We seek the shear strain between [1-100] and [11-20] at which Si4SnC5 (P3m1) attains a band gap of 1.950 eV, within 0.007 eV, using GFN1-xTB calculations in tblite 0.8.0. Calculations are, however, available only at 0, +1.12, +2.25 and +3.38 %, so the answer must be drawn from these settings alone.

We begin at 0 %, which gives 1.965 eV. +1.12 % is taken next, because the first run, made at the outermost setting, returned a value that was too high and so left only one direction open. The value at +1.12 % is 1.932 eV. The search ends without success. Settings 0 % and +1.12 % are adjacent and bracket the target of 1.950 eV, yet both results fall outside the tolerance. Of these, 0 % comes closest, giving 1.965 eV, and a straight line between the two results would meet the target at roughly +0.5 %.